Which share of Co replaced by Ni gives Ti3Co3Si2Ge (P-6) a formation energy of -0.7917 eV/atom, allowing 0.0010 eV/atom? The answer comes from calculations with PBEsol, run in Quantum ESPRESSO 7.5. Runs can only be done at 0, 33.3, 66.7 and 100 %. Nothing in between is available.

The first run, at 66.7 %, gives -0.8072 eV/atom. The value is below the target. To find the direction, a second run is made at 100 %, giving -0.8211 eV/atom.

Joining the last two results by a straight line gives about 30 % for the target. At 33.3 %, the nearest setting, the result is -0.7974 eV/atom. The target is still ahead in the same direction. At 0 %, the result is -0.7918 eV/atom. This lies within the tolerance, and the search ends.

The table lists all runs described above, in the order in which they were made.

| share replaced (%) | formation energy (eV/atom) |
|---|---|
| 66.7 | -0.8072 |
| 100 | -0.8211 |
| 33.3 | -0.7974 |
| 0 | -0.7918 |